## Finding a crystal with a given band gap among crystals that contain aluminium

Which of 12 crystals that contain aluminium has a band gap of 3.4 eV, within 0.1 eV? We answer this one candidate at a time. Each calculation uses WC in Quantum ESPRESSO 7.5. A separate relaxation with r2SCAN gave the crystal structures.

Below, each candidate appears with its known mean atomic mass.

```
candidate            mean atomic mass (u)
YSc3Al2N6 (Cm)                      30.15
Al4SbN3 (Cm)                        33.96
Al3Pt2 (P-3m1)                      94.22
AlAgS2 (I-42d)                      49.74
Al4As3P (Amm2)                      45.46
Mo2AlN (P6_3/mmc)                   58.22
AlGaO3 (R3c)                        28.94
Al2Au2C3 (R3m)                      69.13
Al2Ga2SbAs3 (P3m1)                  67.49
Sc3Al3Ga2As8 (Cmm2)                 59.66
AlGaAg2O4 (P-3m1)                   47.06
Al3As2P (I-4m2)                     43.63
```

For crystals that contain aluminium, mean atomic masses and band gaps mostly move in opposite directions in earlier results. So a higher mean atomic mass points to a smaller band gap. The choice follows this rule.

We start with Al3Pt2. The result is 0.0 eV. Too low. The next candidate needs a lower mean atomic mass. We take Al4As3P, at 45.46 u. The result is 1.2 eV. This is too low. So a crystal with a lower mean atomic mass comes next. That is YSc3Al2N6, with a mean atomic mass of 30.15 u. It gives 2.3 eV. The value falls short of the target. We pick a lower mean atomic mass. AlGaO3 has 28.94 u and yields 3.9 eV. Final step: no candidate qualifies. The results so far call for a mean atomic mass between 28.94 u and 30.15 u. The search rule points to the same range. None of the candidates not yet tried lies there. Of all four runs, the closest result was 3.9 eV, for AlGaO3.